The question here was which of the 10 point defects in crystals that contain phosphorus reaches a maximum gap near the Fermi level of 0.63 eV to within 0.03 eV. I used LDA in SIESTA 5.4.2 and calculated the candidates one after the other.

The table below lists the change in volume per atom of each candidate, taken from earlier calculations.

| candidate | crystal structure | defect | change in volume (%) |
|---|---|---|---|
| CdP2 | Pna2_1 | Zn-doped, cell of 24 atoms | -1.861 |
| InP | zinc blende | Sc-doped, cell of 32 atoms | -0.052 |
| Ga4As3P | P-43m | S-doped, cell of 32 atoms | 1.294 |
| AlIn3P4 | R3m | Zn-doped, cell of 32 atoms | -0.489 |
| AlIn5P6 | Pm | Hg-doped, cell of 24 atoms | -0.483 |
| GaIn3P4 | P-43m | 6.25% Te | 2.953 |
| CdSnP2 | I-42d | Ga-doped, cell of 40 atoms | -1.332 |
| GaInP2 | P-4m2 | 12.5% Si | 0.069 |
| Ga3In4AsP6 | Cm | 25% Pb | 3.233 |
| Ga5As4P | R3m | 6.25% Bi | 1.748 |

My choice was guided by a trend in earlier results for point defects in crystals that contain phosphorus: those with a larger change in volume per atom mostly have a smaller maximum gap near the Fermi level.

1. My first calculation was for Hg-doped AlIn5P6, with a result of 0.82 eV.
2. Since the result was above the target, I moved to a larger change in volume per atom and tried GaInP2 with 12.5% Si (0.069 %), which gave 0.97 eV.
3. The result for GaInP2 with 12.5% Si moved away from the target, against the rule of thumb, so the change in volume per atom is clearly not all that matters. I continued the search anyway. Because the result was too high, I looked for a larger change in volume per atom and chose Ga5As4P with 6.25% Bi at 1.748 %. I got 0.31 eV.
4. The straight line through the two most recent results meets the target at a change in volume per atom of about 0.934 %. The nearest candidate still left was S-doped Ga4As3P (1.294 %), which gave 0.62 eV.

This crystal matches the target of 0.63 eV within the tolerance, which ended my search.